The search covers 14 crystals of space group Cm that contain phosphorus, with a formation energy of -0.3938 eV/atom, within 0.0300 eV/atom, as the aim. One candidate at a time is calculated with PET-MAD-S 1.6 in UPET 0.3.1. Earlier calculations supply the volume per atom of the candidates, which the table below collects.

```
candidate   volume per atom (Å³)
Al7AsP6                    20.84
Al6As5P                    22.51
Al3GaPN3                   12.66
AlGaIn4P6                  23.82
AlBP2                      17.34
Ga3AsPN                    17.57
Al4Ga2AsP5                 20.82
AlInSbP                    27.23
AlGa5Sb3P3                 24.27
Al3Ga2AsP4                 20.85
In3BAs2P2                  22.79
AlGa5P6                    20.27
Ta3NbAs2P2                 16.57
AlIn5As2P4                 25.66
```

In crystals of space group Cm that contain phosphorus, as earlier results show, the formation energy mostly rises with the volume per atom, being higher where the volume per atom is larger, and the choice follows this.

For Al6As5P, the first candidate, the formation energy comes out as -0.6317 eV/atom. The result is too low, which points to a larger volume per atom. The next candidate is therefore AlIn5As2P4, with a volume per atom of 25.66 Å³, and it gives -0.4109 eV/atom. The result meets the target of -0.3938 eV/atom within the tolerance, so this is the crystal sought.